Which share of Ga replaced by Al gives Ga2SbAs (P3m1) a density of 4.5 g/cm³, within 0.1 g/cm³? We answer this with LDA calculations in CP2K 2026.2. The answer has to come from a fixed set of settings, because runs are possible only at 0, 12.5, 50, 75 and 100 %.

At 50 %, our first run yields 4.8 g/cm³. Too high. With only one run we lack a direction, so we calculate at 100 % and find 4.1 g/cm³.

The last two runs, joined by a straight line, put the target at about 71 %. We take 75 % as the nearest setting and find 4.5 g/cm³. That value lies close enough to the target, 4.5 g/cm³, and we stop after three runs.